The aim is to find the biaxial strain in the (001) plane giving InAgBi2 (Immm) a strain normal to the plane of -2.8 %, accurate to 0.3 %. Each run is a PBE calculation in VASP 6.6.1. Only the settings -2, -1, +1 and +2 % are available for runs.

The search begins with a run at -1 %, giving 1.4 %. As a crystal that is stretched in a plane usually gets thinner across it, and the result so far is too high, +1 % is tried next. It yields -1.4 %. Drawing a straight line through the last two results puts the target at roughly +2.0 %. We therefore run at +2 %, the closest setting available, and get -2.8 %. This meets the target of -2.8 % within the tolerance, so no further runs are needed.